We search for the biaxial strain in the (001) plane that sets the mean nearest-neighbour distance of LaNbPb2O6 (Amm2) to 2.0883 Å within 0.0004 Å. Each run uses MACE-MPA-0+D3(BJ) in MACE. Calculations are available only at -1.5, -0.75, 0, +0.75 and +1.5 %.

Our first run uses −0.75 % and returns 2.0859 Å. The current result is too low. It is known that stretching a crystal usually moves its atoms apart. This points to +0.75 %, which yields 2.0905 Å. Fitting a straight line to the last two points gives roughly +0.03 %. The nearest setting we can use is 0 %. It returns 2.0881 Å. The target, 2.0883 Å, is thus met within the tolerance. In total the search took three runs.

The full sequence of runs is summarized below.

| strain (%) | mean nearest-neighbour distance (Å) |
|---|---|
| −0.75 | 2.0859 |
| 0.75 | 2.0905 |
| 0 | 2.0881 |